Which of 17 crystals that contain titanium had a density of states near the Fermi level of 0.460 states/eV per atom, within 0.030 states/eV per atom? To find out, we calculated the density of states near the Fermi level of one candidate at a time, using r2SCAN in VASP. Earlier calculations had given us the volume per atom for each candidate. The table below lists them.

| candidate | volume per atom (Å³) |
|---|---|
| Hf2TiVN4 (P4mm) | 10.52 |
| TiTaAl2 (I4/mmm) | 16.21 |
| HfTiV2Si4 (Pm) | 14.49 |
| TiPdSi2 (Pmmm) | 14.05 |
| TiTaAlRu (P4mm) | 15.91 |
| Ti6FeTeS (P-6) | 15.81 |
| ZrTi2PdSi4 (Pm) | 15.57 |
| Ti3CdC (Pm-3m) | 15.11 |
| Ti2TaRu4Mo (P4/mmm) | 14.92 |
| TiWSiC3 (P3m1) | 12.13 |
| TiMoGe (R3m) | 17.59 |
| Ti3Ag (Cu3Au type) | 17.01 |
| TiTaC2 (R-3m) | 10.68 |
| Ti2TaNbSi4 (Pmmm) | 15.09 |
| Hf2TiC3 (I4/mmm) | 11.77 |
| Ti2Cr2C3 (C2/m) | 10.45 |
| TiVO3 (cubic perovskite) | 11.08 |

From earlier results we knew that, for crystals that contain titanium, the density of states near the Fermi level mostly rose with the volume per atom. So when we needed a higher density of states near the Fermi level, we looked at candidates with a larger volume per atom.

We started with Hf2TiC3. Its density of states near the Fermi level was 0.121 states/eV per atom.

The result was below the target. We therefore picked HfTiV2Si4, with a larger volume per atom of 14.49 Å³, and got 0.573 states/eV per atom.

Using a linear estimate from the last two results, we expected the target at a volume per atom of about 13.81 Å³. Among the remaining candidates, TiPdSi2 was nearest, at 14.05 Å³. It gave 0.454 states/eV per atom.

This was the crystal we had been looking for, so the search stopped here.